# Finding the biaxial strain in the (0001) plane at which NaBiS2 (R-3m) reaches a chosen minimum direct gap

The task is to find the biaxial strain in the (0001) plane at which NaBiS2 (R-3m) has a minimum direct gap of 1.62 eV, allowing a deviation of 0.01 eV. To do so, we perform calculations with PBE in GPAW. It should be kept in mind that runs are possible at -1.5, -1, -0.5 and 0 % and at no other settings.

At -1.5 %, the calculated value is 1.68 eV. Since the first run sat at the edge of the available settings and its value was too high, the remaining settings all lie on one side. Of these, -0.5 % is tried next and gives 1.62 eV. Since this value is close enough to the target of 1.62 eV, the search is complete. It took two runs.